Which of the crystals of space group I-4 that contain sulfur has the wanted band gap

We search 12 crystals of space group I-4 that contain sulfur for a band gap of 2.2 eV, within 0.1 eV, calculating one candidate at a time with PBEsol in GPAW.

The following list gives the known mean atomic mass for all candidates.

<table>
<tr><th>candidate</th><th>mean atomic mass (u)</th></tr>
<tr><td>HfCuAgHgS4</td><td>84.84</td></tr>
<tr><td>Sc2CuAgS4</td><td>48.70</td></tr>
<tr><td>InCdSbS4</td><td>68.18</td></tr>
<tr><td>InAsS4</td><td>53.00</td></tr>
<tr><td>ZnAlCdAgS4</td><td>55.11</td></tr>
<tr><td>GaAsS4</td><td>45.48</td></tr>
<tr><td>NaAlAgBS4</td><td>37.11</td></tr>
<tr><td>ScInCu2S4</td><td>51.89</td></tr>
<tr><td>Li2AlInS4</td><td>35.49</td></tr>
<tr><td>Al2CdS4</td><td>42.09</td></tr>
<tr><td>AlAsS4</td><td>38.36</td></tr>
<tr><td>NaLiGa2S4</td><td>37.20</td></tr>
</table>

To decide which candidate to try, we rely on earlier results for crystals of space group I-4 that contain sulfur, in which those with a higher mean atomic mass mostly have a smaller band gap.

AlAsS4 is calculated first, and its band gap is 1.4 eV. That is too low, so the next candidate should have a lower mean atomic mass: NaAlAgBS4, with 37.11 u, which gives 2.2 eV. This is the crystal we were looking for, so the search ends here after two runs.